The aim of this part of the work was to locate the pressure for which the change in volume per atom of LaCu2 (P6/mmm) equals −6.48 % within a tolerance of 0.20 %. The calculations were carried out with PBEsol in SIESTA. Since runs are possible only at 1.5, 3, 4.5 and 6 GPa, the answer is restricted to these values.

Starting at 3 GPa, we obtain −3.57 %. Being too high, this result called for a second run to establish the direction of change. At 1.5 GPa, we obtain −1.88 %. A straight line through the last two results reaches the target at about 5.6 GPa. The nearest available setting is 6 GPa, which gives −6.37 %. The result is thus within the tolerance, and the search concluded after three runs in total.